I wanted one of 13 crystals of space group P4mm with a minimum optical phonon frequency of 135 cm⁻¹, within 4 cm⁻¹. The candidates were calculated one by one with PBE in GPAW. These are the bulk modulus values from earlier calculations, one per candidate:

| candidate | bulk modulus (GPa) |
|---|---|
| Hf2Si2SeS | 111 |
| Cs2BrCl | 14 |
| CsY2AsC | 25 |
| KNaHI | 12 |
| K2Ca2AsP | 23 |
| Rb2Na2PBr | 14 |
| BaCa2AsP | 28 |
| La2AsClF2 | 67 |
| WMoSi2Ge2 | 189 |
| LiZnFe2As2 | 97 |
| W2Si3Ge | 206 |
| K2Ca2BiAs | 19 |
| K2Na2PBr | 15 |

Among crystals of space group P4mm, the earlier data show bulk modulus and minimum optical phonon frequency mostly rising together: a higher bulk modulus usually means a higher minimum optical phonon frequency. The choice of candidates follows that.

I started with Hf2Si2SeS, which gives 94 cm⁻¹. That's too low, so next is a crystal with a higher bulk modulus: WMoSi2Ge2, at 189 GPa. It gives 133 cm⁻¹. This one meets the target of 135 cm⁻¹, so the search ends here after two runs.